For ZnGeN2 (Pna2_1), we search for the thickness of a film with (100) faces that gives an electron affinity of 4.207 eV, with a tolerance of 0.010 eV. The calculations use PBE in CP2K. The available settings are 5.5, 8.3, 11 and 13.8 Å. Nothing in between can be computed.

We start at 11 Å and get 4.496 eV.

That is too high. One run does not tell us which way to go, so we make a second run at 13.8 Å, which gives 4.498 eV.

The last step went the wrong way, so we try 8.3 Å, on the other side. That gives 4.458 eV.

Still short of the target, though moving the right way. At 5.5 Å, further along, the result is 4.207 eV.

That falls within the tolerance, so the search is finished.